### Candidates for a given minimum optical phonon frequency among crystals of three elements

It is to be found which of 16 crystals of three elements reaches a minimum optical phonon frequency of 36 cm⁻¹ to within 8 cm⁻¹. For this, r2SCAN+D3(BJ) calculations in the unnamed plane-wave code are run on one candidate at a time. Values of volume per atom from earlier calculations are given below for each candidate.

```
candidate	volume per atom (Å³)
BaCu2O2 (I4_1/amd)	16.190
SnSeS (P3m1)	24.623
SnBr2F2 (Cmmm)	27.589
In4Se3S (P3m1)	28.857
Mg2Al2Se5 (P-3m1)	22.993
MoSeS (R3m)	19.032
CuScO2 (R-3m)	12.569
BiTeBr (Pnma)	33.696
Hg3SeS2 (Imm2)	26.727
LiHO (P4/nmm)	8.335
Bi4TeSe5 (Cm)	30.367
As3PSe6 (Pm)	23.592
Ga3AsP2 (P3m1)	20.765
ScNbO4 (P2/c)	11.534
CuBS2 (I-42d)	13.852
GaInTe3 (Cmc2_1)	32.221
```

In choosing candidates, use is made of earlier results for crystals of three elements, in which a lower minimum optical phonon frequency was mostly found where the volume per atom was larger. A first calculation was made for SnSeS, giving 145 cm⁻¹. That is too high, so the next candidate should have a larger volume per atom: BiTeBr, with a volume per atom of 33.696 Å³. It gives 18 cm⁻¹. The linear estimate based on the last two results is a volume per atom of about 32.410 Å³. Since GaInTe3, with 32.221 Å³, comes nearest among the remaining candidates, it was chosen, and 24 cm⁻¹ was found. Since the result was too low, Bi4TeSe5 was chosen next for its smaller volume per atom of 30.367 Å³. A value of 39 cm⁻¹ was obtained. This is the crystal that was looked for, and no further candidates are examined. In total, four runs were required.